Which of the crystals that contain tin has the wanted bulk modulus?

Using HSE06 in the unnamed plane-wave code, we calculate the bulk modulus of 10 crystals that contain tin one at a time until one comes to 149.4 GPa, within 5.0 GPa.

The following table summarises what earlier calculations tell us about the formation energy of each candidate.

```
candidate         formation energy (eV/atom)
MgSn3C4N8 (R-3m)                       0.105
NiPt2Sn (P4/mmm)                      -0.463
CoIr2Sn3 (Cmmm)                       -0.184
Si3Ge2SnN8 (Pm)                       -0.478
CuAu2Sn3 (R-3c)                       -0.095
Pt7Sn (Fm-3m)                         -0.261
V6SnPb (Pm-3)                         -0.005
ZrSn2 (Cmcm)                          -0.452
CoSn (P6/mmm)                          0.165
NiAuPdSn (P3m1)                       -0.088
```

Previous results for crystals that contain tin point to a simple trend, in which those with a higher formation energy mostly have a lower bulk modulus. The choice of candidates follows this trend.

We start with NiPt2Sn, which gives 211.6 GPa. The result is above the target, so we pick a crystal with a higher formation energy. Pt7Sn, at -0.261 eV/atom, gives 247.5 GPa. The rule of thumb fails for Pt7Sn, whose result lies further from the target. So the formation energy is not all that counts. We continue. To bring the result down, we choose CoSn, whose formation energy is higher at 0.165 eV/atom. The calculation gives 148.8 GPa. The value agrees with the target within the tolerance, and the search is complete after three runs.